**Picking a crystal from crystals of space group Pbam by its formation energy**

Using PBE in the unnamed plane-wave code, we calculate the formation energy of 10 crystals of space group Pbam one by one until a value of -0.4608 eV/atom, within 0.0600 eV/atom, turns up.

We start from the mean nearest-neighbour distance of each candidate, known from earlier calculations:

| candidate | mean nearest-neighbour distance (Å) |
|---|---|
| HfCd2O4 | 2.15 |
| Nb2S5 | 2.29 |
| Nb2Pd3Te8 | 2.67 |
| Ta2O5 | 1.87 |
| Nb2Pd3Se8 | 2.49 |
| LuRuB4 | 1.97 |
| Nb2Pd3S8 | 2.37 |
| TiCd2O4 | 2.07 |
| Cd2SnO4 | 2.16 |
| Mg2SnO4 | 2.05 |

Earlier results for crystals of space group Pbam show that those with a larger mean nearest-neighbour distance mostly have a higher formation energy. We use this to guide the choice.

The calculation for Nb2S5, our first candidate, gives a formation energy of -0.6529 eV/atom. That's too low, so next is a crystal with a larger mean nearest-neighbour distance: Nb2Pd3S8, at 2.37 Å. It gives -0.7262 eV/atom. Contrary to the rule of thumb, Nb2Pd3S8 takes us further from the target. The mean nearest-neighbour distance is clearly not the only factor, and we continue. Because the result is too low, Nb2Pd3Se8 is calculated next. Its mean nearest-neighbour distance of 2.49 Å is larger, and it yields -0.6416 eV/atom. Because the result is too low, Nb2Pd3Te8 is calculated next. Its mean nearest-neighbour distance of 2.67 Å is larger, and it yields -0.4216 eV/atom. This is the crystal we were looking for, so the search ends here.